Suppose we need H2C3S2 (P2_1/c) with a band gap of 0.913 eV, within 0.020 eV. Which pressure achieves this? Calculations with optB88-vdW in VASP 6.6.1 will tell. Before these calculations, all structures were relaxed with a different method, r2SCAN+D3(BJ). Calculations are available only at the following settings: 0, 1.5, 3, 4.5 and 6 GPa.

The first run, at 1.5 GPa, gives 1.106 eV. The value is too high, but one result does not show the direction. A second run at 3 GPa gives 0.979 eV. Still short of the target, so we continue to 4.5 GPa, which gives 0.874 eV. Since 3 GPa and 4.5 GPa are neighbours and their results straddle 0.913 eV without either falling within the tolerance, no available setting fits. The best we can do is 4.5 GPa, at 0.874 eV. Drawing a straight line between the two results, the target is reached at about 3.9 GPa.